For Mg3CdF8 (Cmmm), the strain along [100] under uniaxial stress that gives a density of 3.877 g/cm³, within 0.005 g/cm³, is sought here with PET-OMAD-S in UPET. Calculations can be carried out only at the following settings: 0, +1.5, +3 and +4.5 %.

Starting at +4.5 %, the result is 3.772 g/cm³. At this stage the value is too low. Given that stretching a crystal usually lowers its density, +1.5 % is the setting to try next, and it gives 3.844 g/cm³. A straight line through the last two runs reaches the target at about +0.1 %. The nearest available setting is 0 %, which gives 3.878 g/cm³. That result lies within the tolerance, so the search stops here after three runs.

Below, each run described above appears in the sequence in which it was performed.

```json
[
  {"strain (%)": 4.5, "density (g/cm³)": 3.772},
  {"strain (%)": 1.5, "density (g/cm³)": 3.844},
  {"strain (%)": 0, "density (g/cm³)": 3.878}
]
```